## Matching a required minimum direct gap within crystals of two elements

Goal: pick, from 9 crystals of two elements, a crystal with a minimum direct gap of 3.5 eV within 0.1 eV. The minimum direct gap comes from PW91 runs in FLEUR, one candidate at a time. The crystal structures come from an earlier relaxation with rev-vdW-DF2. The mean atomic mass is known beforehand for each candidate:

```
candidate         mean atomic mass (u)
BN (P6_3/mmc)                     12.4
SnO (Cmc2_1)                      67.4
MoTe2 (P6_3/mmc)                 117.0
BN (P-6m2)                        12.4
GaN (P6_3/mmc)                    41.9
PbO (P4/nmm)                     111.6
GeS (Pnma)                        52.3
SnSe (Pnma)                       98.8
BN (Fmm2)                         12.4
```

Within crystals of two elements, a higher mean atomic mass mostly means a smaller minimum direct gap, as earlier results show. This trend steers the selection. The first calculation, for SnSe, returns a minimum direct gap of 0.7 eV. Too low. The next choice is BN (P6_3/mmc), with a lower mean atomic mass of 12.4 u, and it returns 3.5 eV. That value meets the target, which identifies this crystal and ends the search.